Tuning the band gap of Y2C3N6 (C2/m) through the biaxial strain in the (001) plane

To find the biaxial strain in the (001) plane at which Y2C3N6 (C2/m) attains a band gap of 2.383 eV, within 0.010 eV, we performed a series of v2-sregTM calculations with VASP. The crystal structures used in these calculations had been relaxed beforehand with HSE06. Since runs are possible only at -4.5, -3, -1.5 and 0 %, the answer is restricted to these values.

Starting at -4.5 %, we obtain 2.233 eV. The opening run used an extreme setting and fell short of the target. This left settings on only one side to test, so -1.5 % was tried next and yielded 2.386 eV. This value lies within the tolerance, so the search was complete after two runs.